A target mean nearest-neighbour distance among crystals that contain magnesium

This brief searches 10 crystals that contain magnesium for a mean nearest-neighbour distance of 2.67 Å within 0.03 Å. Candidates are calculated one by one with PET-OMat-S in UPET.

Each candidate's mean atomic mass is known in advance:

```
candidate    structure  mean atomic mass (u)
MgZn2GaInO6         Pm                 39.60
MgAl2Cu           Cmcm                 35.45
MgCd2Te2S         Imm2                 89.40
Mg6TeSeS4         P3m1                 40.05
MgHg3Te3Se      P4/mmm                135.98
Mg4As2Se         P-6m2                 46.58
MgH2              Pnma                  8.77
MgHgS2          P6_3mc                 72.25
Mg2ZnHgSe4          Cm                 78.81
MgZn3Cd2O6          Cm                 45.10
```

Earlier results for crystals that contain magnesium show that those with a higher mean atomic mass mostly have a larger mean nearest-neighbour distance, which guides the choice.

First comes MgH2. Its mean nearest-neighbour distance is 2.00 Å. That is too low. The next candidate has a higher mean atomic mass: Mg2ZnHgSe4 (78.81 u), which gives 2.56 Å. Drawing a straight line through the last two points gives a mean atomic mass of roughly 92.57 u. Nearest among the rest is MgCd2Te2S (89.40 u), yielding 2.69 Å. That matches the target of 2.67 Å within the tolerance, so this is the crystal looked for, found after three runs.